### Tuning the uniaxial stress of CaGa2As2 (R-3m) by strain along [11-20] under uniaxial stress

Calculations with PBE, performed in VASP, are used to determine the strain along [11-20] under uniaxial stress at which CaGa2As2 (R-3m) attains a uniaxial stress of −1.4 GPa, within 0.2 GPa. Runs are restricted to the settings -2, -1, +1 and +2 %.

The first run, at −2 %, gives −1.9 GPa. At this stage the result was too low. It is known that more stretching needs more tensile stress. Accordingly, the search moved to −1 %, where the calculated value was −1.0 GPa. No setting was found. The results for −2 % and −1 % enclose the target of −1.4 GPa without either lying within the tolerance. A straight line between them meets the target at about −1.4 %. Of the two, −1 % gives the nearer value, −1.0 GPa.